Among 13 crystals that contain indium, I looked for one with an effective electron mass of 0.53 mₑ to within 0.02 mₑ. The calculations were done with rev-vdW-DF2 in CP2K, one candidate at a time.

Here is the band gap of each candidate, as known from earlier calculations:

| candidate | structure | band gap (eV) |
|---|---|---|
| ScInN2 | I-42d | 1.77 |
| ZnIn2Se4 | I-4 | 0.81 |
| Al4GaInAs6 | C222 | 0.96 |
| Al3InSbP3 | Pmm2 | 0.92 |
| ScInN2 | P3m1 | 1.35 |
| Ga2InP3 | I-4m2 | 0.84 |
| YAl2In3N6 | Cm | 0.85 |
| AlIn4P5 | R3m | 0.67 |
| Al2In2SbP3 | Amm2 | 0.42 |
| LiInSeS | I2_12_12_1 | 1.71 |
| AlInTe2 | P-6m2 | 0.59 |
| AlGaInN3 | P2_1 | 1.53 |
| Sc3InO6 | Pm | 2.58 |

The choice was guided by earlier results for crystals that contain indium, where those with a larger band gap mostly had a larger effective electron mass. The first candidate was ScInN2 (I-42d), with an effective electron mass of 0.48 mₑ. The value is too low, so the next choice was Sc3InO6, whose band gap is larger at 2.58 eV. It came out at 0.53 mₑ. That matches the target of 0.53 mₑ within the tolerance, so this is the crystal I was looking for. It took two runs to find it.